**AlInCu2O4 (P-3m1): biaxial strain in the (10-10) plane needed for a given strain normal to the plane**

Target: strain normal to the plane of −1.74 % for AlInCu2O4 (P-3m1), within 0.20 %. Setting to vary: biaxial strain in the (10-10) plane. Calculations with PBEsol in SIESTA. Settings are limited to -2, -1, +1 and +2 %. Other values cannot be run.

At −1 % the value is 0.96 %. The result is too high. From physics, a crystal that is stretched in a plane usually gets thinner across it. So the search goes to +1 %. It gives −0.98 %. By a straight line through the last two points, the target lies at about +1.8 %. The run at +2 %, the closest setting available, gives −1.84 %. That is within the tolerance. We stop here.